This report tracks a search: we vary the pressure for Cu3Ir (Cmmm) until its mean nearest-neighbour distance reaches 2.4302 Å within 0.0030 Å, calculating with LDA in SIESTA. We restrict the search to 0, 4, 8 and 12 GPa, since the setup allows runs at these settings only.

At 0 GPa, the first calculation yields 2.4373 Å. The last run leaves the value too high. It is known that pressure usually brings the atoms closer together. Accordingly, the next run takes 4 GPa, giving 2.4208 Å. Neither 0 GPa nor 4 GPa reaches the tolerance, although 2.4302 Å lies between their results. The search therefore stops with 0 GPa as the nearest setting, giving 2.4373 Å, and estimates by a straight line that the target falls at about 1.7 GPa.